For InP (zinc blende), the volume per atom is to be brought to 26.65 Å³, within 0.02 Å³, by choosing the strain along [111] under uniaxial stress. Calculations with GFN1-xTB in tblite at different settings settle the question. Here the available settings are -2, -1, 0, +1 and +2 %, and results exist for no others.

The search opens with a run at -1 %, which gives 26.55 Å³.

We know that stretching a crystal usually gives it more volume. With the value so far too low, this tells us to continue with 0 %, and that run yields 26.66 Å³. That is close enough to the target, and the search is complete after two runs.